Which of 8 films with (100) faces has an ionisation energy of 8.81 eV, within 0.10 eV? To answer this, I calculated the ionisation energy of one candidate after another with LDA in GPAW. The structures used here are those obtained from an earlier relaxation with PBEsol.

The band gap of each candidate is known from earlier calculations and is listed below.

| candidate | crystal structure | film | band gap (eV) |
|---|---|---|---|
| TaAlO4(100) | C2/m | 11.6 Å | 3.7 |
| SiO2(100) | rutile | 6.3 Å | 4.6 |
| HfTiO4(100) | C2/m | 15.1 Å | 2.0 |
| SiGeO4(100) | Pmn2_1 | 8.3 Å | 1.1 |
| CsInSe3(100) | P2_1/c | 8.0 Å | 1.7 |
| In3SbP2(100) | I-4m2 | 4.3 Å | 0.9 |
| LiCuBr2(100) | Pmn2_1 | 8.0 Å | 1.7 |
| Ga3AsP2(100) | Cmc2_1 | 17.5 Å | 1.2 |

Earlier results for films with (100) faces show that those with a larger band gap mostly have a higher ionisation energy. I used this to guide the choice of the next candidate.

For the first candidate, CsInSe3(100), the calculation gives 4.89 eV.

Because this is too low, I picked SiO2(100) next, with a larger band gap (4.6 eV). The calculation yields 8.87 eV.

SiO2(100) meets the target with 8.87 eV, after two runs.